At which biaxial strain in its plane does the band gap of SnSe (single layer) come to 0.875 eV, within 0.020 eV? This question is answered here with LDA calculations in CP2K 2026.2. Only the settings 0, +1.2, +2.4 and +4.8 % were available for the runs.

The search begins at 0 %, where the result is 0.667 eV.

A value below the target was obtained in the first run, which used a setting at one end of the range. The search is therefore continued on the one remaining side, with +2.4 %. The result is 0.885 eV.

Since this result lies within the tolerance, the search was complete after two runs.

If one interpolates between the runs, the value of exactly 0.875 eV would lie at about +2.29 %.